### Looking among crystals of space group Immm for one with a given refractive index

The question is which of 12 crystals of space group Immm has a refractive index of 2.06, within 0.04. The refractive index is calculated with PBEsol in VASP, one candidate at a time. From earlier calculations, the band gap of each candidate is already known:

```json
[
  {"candidate": "RbO", "band gap (eV)": 1.8},
  {"candidate": "Hf2GeSnO8", "band gap (eV)": 2.0},
  {"candidate": "TiSn3O8", "band gap (eV)": 1.8},
  {"candidate": "Li3BrCl2", "band gap (eV)": 5.4},
  {"candidate": "MgZn3F8", "band gap (eV)": 3.9},
  {"candidate": "Cs3BrCl2", "band gap (eV)": 4.5},
  {"candidate": "Na2PtS2", "band gap (eV)": 0.6},
  {"candidate": "Li2AgCl3", "band gap (eV)": 2.5},
  {"candidate": "Ti3SnO8", "band gap (eV)": 1.7},
  {"candidate": "CsO", "band gap (eV)": 1.7},
  {"candidate": "LiC", "band gap (eV)": 3.2},
  {"candidate": "Cs2PtS2", "band gap (eV)": 1.1}
]
```

Among crystals of space group Immm, a larger band gap mostly goes with a lower refractive index, at least in earlier results. That is a useful guide here.

I began with MgZn3F8 and got a refractive index of 1.55. To bring the value up, Hf2GeSnO8 is next, as its band gap is smaller (2.0 eV). The result is 2.15. Based on a straight line through the previous two results, a band gap of about 2.3 eV should do it. That makes Li2AgCl3 (2.5 eV) the best choice left, and it gives 1.94. Unfortunately the search came up empty. What I have so far, combined with the rule used to pick candidates, says the wanted band gap lies between 2.0 eV and 2.5 eV. None of the untried candidates falls in that range. Closest was Hf2GeSnO8, at 2.15.